A wanted shear modulus among crystals that contain phosphorus

We look for a shear modulus of 54.4 GPa, within 2.0 GPa, among 11 crystals that contain phosphorus. Each candidate is calculated in turn with PBE in VASP.

The table below collects the mean nearest-neighbour distance for every candidate, as found in earlier calculations.

| candidate | mean nearest-neighbour distance (Å) |
|---|---|
| AlIn2As2P (P3m1) | 2.535 |
| Al2Ga2AsP3 (Pmm2) | 2.395 |
| Ga4SbAs2P (Cm) | 2.459 |
| Li3PSe4 (I-42m) | 2.368 |
| YAlP2 (P3m1) | 2.467 |
| B6Sb3AsP2 (P31m) | 2.064 |
| GaP (wurtzite) | 2.381 |
| Ga5As4P (R3m) | 2.454 |
| Ga3As2P (I-4m2) | 2.443 |
| Ga2In2SbP3 (Cmm2) | 2.502 |
| LiPO2 (R-3m) | 2.129 |

Among crystals that contain phosphorus, a larger mean nearest-neighbour distance has mostly gone with a lower shear modulus in earlier results. The search uses this to pick candidates.

Candidate 1 is GaP. The calculation gives 50.8 GPa. Too low, so a smaller mean nearest-neighbour distance is wanted next. Li3PSe4, with 2.368 Å, gives 10.2 GPa. Li3PSe4 does not follow the rule of thumb: its result is further from the target. Other factors besides mean nearest-neighbour distance play a part, so we go on. Since the value lies below the target, we take LiPO2, whose mean nearest-neighbour distance is smaller at 2.129 Å. Its result is 54.2 GPa. Since this lies within the tolerance, the search ends with this crystal.